The target is a minimum direct gap of 2.8 eV, within 0.1 eV. There are 11 crystals of four elements to choose from. Candidates are calculated one by one, using r2SCAN+rVV10 in the unnamed plane-wave code.

The table below shows the formation energy for each candidate. These values come from earlier calculations.

```
candidate   structure  formation energy (eV/atom)
MgZrGe2O5        P3m1                      -2.062
AlInCu2O4       P-3m1                      -1.735
Bi4Sb2Te8S       C2/m                      -0.242
InGeBi3Se7       P3m1                      -0.435
LiWBiO6          Imma                      -1.665
MgZn2Ge3O6       P3m1                      -1.346
Cd2Hg2SeS3        R3m                      -0.516
Li4ZrCO6           C2                      -2.368
ScPbSbBr2       P-6m2                      -0.583
HfTi2GeO8        Pmm2                      -2.949
AlGa4In3P8         Pm                      -0.460
```

Earlier results for crystals of four elements show a trend. Those with a higher formation energy mostly have a smaller minimum direct gap. This guides the choice.

Start with Bi4Sb2Te8S. The calculation gives 0.4 eV. That is too low. So the next crystal should have a lower formation energy. The choice is MgZrGe2O5, with a formation energy of -2.062 eV/atom. It gives 1.5 eV. The value is too low. The next crystal, HfTi2GeO8, has a lower formation energy: -2.949 eV/atom. It gives 2.8 eV. The search ends here. This crystal is the one sought.